Using LDA in the unnamed code, we calculate the density of 16 crystals that contain palladium one by one until we find a density of 8.48 g/cm³ within 0.30 g/cm³. The table lists the mean atomic mass of the candidates, which is known in advance.

| candidate | mean atomic mass (u) |
|---|---|
| CoPdSi (P-62m) | 64.5 |
| FeCoPd2B4 (Pm) | 46.4 |
| FePd (CsCl type) | 81.1 |
| Fe5Co4Pd (P4/mmm) | 62.1 |
| Co5Pd2Pt (P3m1) | 87.8 |
| PdC6 (P6/mmm) | 25.5 |
| Fe2Ni5PdPt4 (Pmm2) | 107.7 |
| FeCoPdPtB4 (P1) | 57.4 |
| PdP2 (C2/c) | 56.1 |
| MnCoNi3Pd3 (P-4m2) | 76.2 |
| PdPt7Si4Ge4 (Cm) | 117.2 |
| NiCuPdSb (Pmmm) | 87.6 |
| CoPdSiGe (Pm) | 66.5 |
| CoPdIr2Si8 (Cmmm) | 64.5 |
| Co2Ni2Pd (I4mm) | 68.3 |
| Pd3PtSi2Ge2 (Cm) | 89.5 |

Among crystals that contain palladium, a higher mean atomic mass has so far mostly gone with a higher density. This guides the choice of the next candidate.

The first calculation, for Pd3PtSi2Ge2, gives 9.94 g/cm³.

The value exceeds the target, so MnCoNi3Pd3, with a lower mean atomic mass of 76.2 u, comes next and gives 10.63 g/cm³.

For MnCoNi3Pd3 the rule of thumb fails, since its result lies further from the target. Other factors besides the mean atomic mass matter, and the search continues. Since the value is too high, the next crystal needs a lower mean atomic mass. PdP2 has a mean atomic mass of 56.1 u. Its calculated value is 5.80 g/cm³.

A linear estimate from the last two points suggests a mean atomic mass near 67.3 u. The closest remaining candidate is CoPdSiGe, at 66.5 u, which gives 8.37 g/cm³.

We have found the crystal we were looking for, after four runs.